We search for the biaxial strain in the (11-20) plane that brings the density of WMo2N3 (P-6m2) to 11.304 g/cm³, with a tolerance of 0.030 g/cm³. Each run uses PET-OMat-S in UPET. Only the settings -2, -1, 0, +1 and +2 % are available for runs.

At 0 %, the first calculation yields 11.449 g/cm³.

So far the result is too high. We know that stretching a crystal usually lowers its density. This points to +2 % as the next setting, which gives 11.154 g/cm³.

The linear estimate from the last two runs is about +1.0 %. We use the closest setting, +1 %, and get 11.302 g/cm³.

The result lies within the tolerance, and the target of 11.304 g/cm³ is met after three runs.